We're looking through 12 crystals of four elements for a mean nearest-neighbour distance of 2.20 Å, with a tolerance of 0.03 Å. The mean nearest-neighbour distance of each candidate is calculated with PBEsol in the unnamed plane-wave code as we go. Each candidate comes with a known mean atomic mass:

| candidate | structure | mean atomic mass (u) |
|---|---|---|
| Ge3Sn3P2N6 | P-6 | 51.4 |
| InAgSeS | P3m1 | 83.4 |
| In4B2AsP5 | Cm | 59.2 |
| ZrHfNb2N4 | I-4m2 | 63.9 |
| NbVIr2O8 | Pmmm | 54.7 |
| GeSnTeS | R3m | 87.8 |
| PrBi2BrO4 | P4/mmm | 87.8 |
| Zr2Cr2ReW | C2/m | 109.4 |
| Y3Mg3Ag2Hg | Amm2 | 84.0 |
| Si4Ge3Pb4C5 | Pm | 76.2 |
| Ba2MnCrO6 | P4/mmm | 47.8 |
| HfSi3Ge2N8 | Pm | 37.1 |

Here is what guides the choice: among crystals of four elements, a higher mean atomic mass mostly goes with a larger mean nearest-neighbour distance, going by earlier results.

Our first calculation is for Y3Mg3Ag2Hg, which comes to 2.89 Å. That is too high, so a crystal with a lower mean atomic mass comes next: Ba2MnCrO6, with a mean atomic mass of 47.8 u. It gives 2.09 Å. If the change between the last two results were linear, the target would sit at a mean atomic mass of about 52.8 u. Among those left, Ge3Sn3P2N6 is closest at 51.4 u. It gives 1.97 Å. So Ge3Sn3P2N6 is a step the wrong way, which tells us there's more to this than the mean atomic mass. We are below the target, and a crystal with a higher mean atomic mass comes next: In4B2AsP5, at 59.2 u. Its result is 2.18 Å. This is the crystal that meets 2.20 Å, and we stop.